Among 11 films with (111) faces, we search for one with an ionisation energy of 5.035 eV within 0.200 eV. Candidates are computed one by one using HSE06 in VASP. Before the present calculations, each structure was relaxed with PBE. For each candidate, the band gap from earlier calculations is shown below.

```
candidate      crystal structure                     film  band gap (eV)
Ag2O(111)                  Pn-3m                    5.6 Å           1.58
Sr3H4Cl2(111)                  –  10 Å, Cl at the surface           3.08
Sr3H4Br2(111)                  –  10 Å, Br at the surface           3.00
SrF2(111)                      –   10 Å, F at the surface           8.10
Cu2O(111)                  Pn-3m                    7.5 Å           1.90
Ge(111)                  diamond          6.7 Å, H-capped           1.26
Rb2SnBr6(111)              Fm-3m                   12.7 Å           2.55
Cs2TeCl6(111)              Fm-3m                   18.7 Å           3.64
Sr3Cl2F4(111)                  –  10 Å, Cl at the surface           6.79
Si(111)                  diamond         12.6 Å, H-capped           1.66
MgTe2(111)                  Pa-3                   12.3 Å           1.38
```

Among films with (111) faces, a larger band gap has mostly gone with a higher ionisation energy in earlier results. The choice of candidates follows this trend.

We begin with Sr3Cl2F4(111), obtaining 9.602 eV.

A smaller band gap is needed, and MgTe2(111) (1.38 eV) is calculated next, returning 6.058 eV.

Next is Ge(111), whose band gap of 1.26 eV is smaller. Its result is 5.039 eV.

This identifies the crystal sought, which concludes the search.